The task is to find, among 10 crystals that contain molybdenum, a crystal with a Fermi velocity of 6.5 ×10⁵ m/s, to within 0.1 ×10⁵ m/s. Each candidate is calculated separately with revPBE in GPAW. Structure relaxation was done separately, with PBEsol, before these runs.

Below, the candidates are listed with their known mean atomic mass.

| candidate | structure | mean atomic mass (u) |
|---|---|---|
| CuIrMo2 | Pmm2 | 111.9 |
| TiMoN2 | P4/mmm | 43.0 |
| TiNbMo2 | P2/m | 83.2 |
| WMoC | P3m1 | 97.3 |
| W2Mo | CdI2 type | 154.5 |
| WMoSi | P3m1 | 102.6 |
| TaNbMo2 | P2/m | 116.4 |
| NbW2Mo | Cmm2 | 139.1 |
| HfMoCN | P4/mmm | 75.1 |
| NbWMo2 | P2/m | 117.2 |

Within crystals that contain molybdenum, earlier results show that the Fermi velocity is mostly higher when the mean atomic mass is higher. Candidates are chosen with this in mind.

We start with W2Mo and obtain a Fermi velocity of 7.9 ×10⁵ m/s.

We need a lower value and therefore a lower mean atomic mass. The next candidate, NbWMo2 (117.2 u), yields 7.5 ×10⁵ m/s.

The value is too high. WMoC, with a lower mean atomic mass of 97.3 u, comes next and gives 6.5 ×10⁵ m/s.

This crystal meets the target of 6.5 ×10⁵ m/s, and the search stops here.